Using VASP with r2SCAN+rVV10, I went through 9 crystals that contain tin one at a time to find one with a band gap of 0.638 eV, within 0.100 eV. All structures come from an earlier relaxation with PBE. The candidates, with their mean atomic mass, which is known already:

```json
[
  {"candidate": "ZnCdSn2O6", "structure": "R3", "mean atomic mass (u)": 51},
  {"candidate": "CaNb2Sn3O9", "structure": "P-3m1", "mean atomic mass (u)": 48},
  {"candidate": "AuPdSn2", "structure": "P-3m1", "mean atomic mass (u)": 135},
  {"candidate": "GeSn2N4", "structure": "Pm", "mean atomic mass (u)": 52},
  {"candidate": "Zn3AlPt3Sn", "structure": "Amm2", "mean atomic mass (u)": 116},
  {"candidate": "GeSnO4", "structure": "Cc", "mean atomic mass (u)": 43},
  {"candidate": "Mg2Sn3O8", "structure": "P6_3mc", "mean atomic mass (u)": 41},
  {"candidate": "InSn3", "structure": "Cu3Au type", "mean atomic mass (u)": 118},
  {"candidate": "Si5Ge3SnC3", "structure": "P3m1", "mean atomic mass (u)": 43}
]
```

For crystals that contain tin, previous results show the band gap is mostly smaller where the mean atomic mass is higher. We use this to pick the next candidate.

Starting with CaNb2Sn3O9, the calculated band gap is 2.422 eV. The result is above the target, so the next candidate should have a higher mean atomic mass. Zn3AlPt3Sn has 116 u and comes out at 0.000 eV. That's too low, so next is a crystal with a lower mean atomic mass: GeSn2N4, at 52 u. It gives 0.670 eV. That matches the target of 0.638 eV, and the search is done after three runs.